For MgGa2GeN4 (I-4), the mean nearest-neighbour distance depends on the biaxial strain in the (110) plane. The aim is a mean nearest-neighbour distance of 1.90 Å, within 0.01 Å. We calculate it with PBEsol in the unnamed code. The choice of setting is limited. A run can be made at -1.5, 0, +1.5 and +3 % only.

The search starts at 0 %, which gives 1.92 Å. The current value is too high. We recall that stretching a crystal usually moves its atoms apart. This points to -1.5 % as the next setting, and the calculation gives 1.90 Å. The target of 1.90 Å is thus met. The search required two runs.